A crystal with a minimum direct gap of 0.8 eV, within 0.1 eV, was sought among 11 crystals of space group I4/mmm that contain selenium. The minimum direct gap was calculated for one candidate after another with PBEsol in VASP. Listed below is the formation energy of each candidate, taken from earlier calculations.

| candidate | formation energy (eV/atom) |
|---|---|
| Ba2HfSe2S2 | −1.9423 |
| Ba2HfSe4 | −1.7614 |
| Ca3SeO2 | −2.4116 |
| Mg3SeS2 | −1.4007 |
| CdPb4Se5 | −0.5075 |
| HfPb2Se4 | −0.6237 |
| Ba3SeO2 | −2.1526 |
| K6SeS2 | −1.0756 |
| SrCu2Se2 | −0.8390 |
| Ca5Se4O | −2.1026 |
| Pb3SeS2 | −0.5401 |

For crystals of space group I4/mmm that contain selenium, a higher formation energy has been found in earlier results to go mostly with a smaller minimum direct gap. The choice was guided by this. A value of 2.2 eV was obtained for Ca3SeO2, the first candidate. To bring the result down, K6SeS2 was taken next, as its formation energy of −1.0756 eV/atom is higher. It gave 2.3 eV. The result for K6SeS2 moved away from the target, against the rule of thumb, so the formation energy is not all that counts. The search was continued. To bring the result down, CdPb4Se5 was taken next, as its formation energy of −0.5075 eV/atom is higher. It gave 0.4 eV. By a linear estimate through the last two results, the target lies at a formation energy of about −0.6271 eV/atom. Among the remaining candidates, HfPb2Se4 is closest, at −0.6237 eV/atom, and gave 0.2 eV. For HfPb2Se4, the result went the wrong way, which shows that the formation energy does not decide everything. The search was continued from there. To bring the result up, SrCu2Se2 was taken next, as its formation energy of −0.8390 eV/atom is lower. It gave 0.8 eV. The tolerance is met, so this is the crystal that was being looked for.